This entry searches 13 crystals of space group Imm2 for a maximum zone-centre phonon frequency without LO shift of 177.4 cm⁻¹, within 10.0 cm⁻¹. Each candidate is calculated in turn with PET-OMAD-S in UPET 0.3.1.

For each candidate, the volume per atom is known from earlier calculations. The values follow.

```
candidate	volume per atom (Å³)
Ti3MoN2	12.1
TiTa2Al8Mo	15.5
AlGa2AsP2	21.0
ZnCdHgTe3	32.2
GaIn2N3	14.0
AlIn2As3	26.3
BaZrSi2Ge2	21.6
ZrHf3TiN5	11.1
GaIn2AsP2	24.4
BeCd4Te3Se2	29.2
GaIn4N5	14.6
Hf4NbC3N2	11.7
GaIn2P3	23.5
```

Earlier data on crystals of space group Imm2 link the volume per atom to the maximum zone-centre phonon frequency without LO shift. A larger volume per atom there mostly means a lower maximum zone-centre phonon frequency without LO shift. This directs the search.

1. Starting with BaZrSi2Ge2 gives 428.5 cm⁻¹.
2. The result is above the target. The next candidate should have a larger volume per atom. ZnCdHgTe3, at 32.2 Å³, gives 174.3 cm⁻¹.

The crystal meets the target. No further candidates are needed.